Finding the share of Sb replaced by As that gives Mg3Sb2 (C2/m) the wanted lattice parameter b

The task is to find the share of Sb replaced by As at which the lattice parameter b of Mg3Sb2 (C2/m) reaches 4.30 Å, within 0.01 Å. We answer this with LDA calculations in GPAW. You can pick from 0, 25, 50, 75 and 100 %, and no other settings are possible for the runs.

At 100 %, our first calculation gives 4.23 Å. The first run, at the outermost setting, gave a value that is too low. With that, the search can only move in one direction. Next comes 50 %, with a result of 4.40 Å. From the last two runs, a linear estimate puts the target at roughly 79 %. We run at 75 %, as close as we can get, and obtain 4.30 Å. That falls within the tolerance, so the search is finished.